We search for the strain along [001] under uniaxial stress that brings the transverse strain of SiGeO4 (P2_1/c) to 0.33 %. The tolerance is 0.04 %. All runs use PET-OMAD-S in UPET. Runs are possible only at -1.5, -0.75, +0.75 and +1.5 %.

A run at +1.5 % comes first. It gives -0.39 %.

The current value is too low. The next setting follows from physics, because a crystal that is stretched in one direction usually shrinks across it. We choose +0.75 %. It yields -0.20 %.

The last two runs, joined by a straight line, hit the target near -1.34 %. The closest available setting is -1.5 %, which gives 0.40 %.

The results at -1.5 % and +0.75 % bracket the target. So we try -0.75 %, which lies between them. The result is 0.20 %.

The search ends without a match. Settings -1.5 % and -0.75 % are neighbours, and 0.33 % falls between their results. Neither lies within the tolerance. Closest is -1.5 %, which gives 0.40 %. Interpolating between the two results gives about -1.24 %.

The runs appear below in the order in which they were carried out.

| strain (%) | transverse strain (%) |
|---|---|
| 1.5 | -0.39 |
| 0.75 | -0.20 |
| -1.5 | 0.40 |
| -0.75 | 0.20 |